### Finding the pressure that gives Bi7Br3 (C2/m) a chosen lattice parameter a

For Bi7Br3 (C2/m), the lattice parameter a depends on the pressure. We look for the setting that gives 15.4067 Å, within 0.1000 Å, using PBEsol in the unnamed code. The choice is restricted. Runs are possible at 0, 1, 2 and 3 GPa, and not at values in between.

The first run, at 0 GPa, gives 17.9851 Å.

Here the result is too high. Since pressure usually shortens the lattice parameters, we can tell where to look rather than guess. The next run uses 1 GPa, and it yields 17.7386 Å.

That step brought us closer but did not reach the target. We go on to 3 GPa and obtain 15.3733 Å.

This is within the tolerance of the target, so the search ends after three runs.